# Finding the pressure that gives GeSn3O4 (Cm) the wanted band gap

This memo tracks a search on GeSn3O4 (Cm). The pressure is varied until the band gap is 1.219 eV within 0.009 eV. All runs use PBE in GPAW 26.7.0. The crystal structures were relaxed beforehand with rVV10. Results can be obtained only for 0, 1, 2 and 3 GPa.

Start at 0 GPa. Result: 1.372 eV. The first run used a setting at the end of the range. Its result was too high. Only settings on one side remain. The next run uses 1 GPa. It gives 1.285 eV. A straight line through the last two runs reaches the target at about 1.8 GPa. The nearest available setting is 2 GPa. It gives 1.214 eV. The result is close enough to 1.219 eV. The search ends here, after three runs.